Which of 11 crystals that contain tungsten has a formation energy of -0.276 eV/atom, within 0.040 eV/atom? We answer this one candidate at a time. Each calculation uses r2SCAN+rVV10 in VASP. The mean nearest-neighbour distances below are taken from earlier calculations, one per candidate.

```
candidate	mean nearest-neighbour distance (Å)
NbW (Cmmm)	2.787
TiWSe2S2 (P3m1)	2.454
W2Mo2Te5Se3 (P3m1)	2.635
ZnWPb2O6 (Fm-3m)	2.110
WMo3Te7Se (Pm)	2.716
WMoTeSe3 (P3m1)	2.568
WS2 (P6_3/mmc)	2.405
W3MoS8 (P-6m2)	2.407
WMoSeS3 (Pm)	2.426
W2Te3Se (P3m1)	2.667
NbW3 (P2/m)	2.746
```

The choice rests on earlier results for crystals that contain tungsten. There, a larger mean nearest-neighbour distance mostly comes with a higher formation energy. The first calculation is for NbW. It yields -0.020 eV/atom. The result lies above the target. So we move to a smaller mean nearest-neighbour distance. WMo3Te7Se, with 2.716 Å, gives -0.275 eV/atom. This crystal is the one we were looking for. The search ends.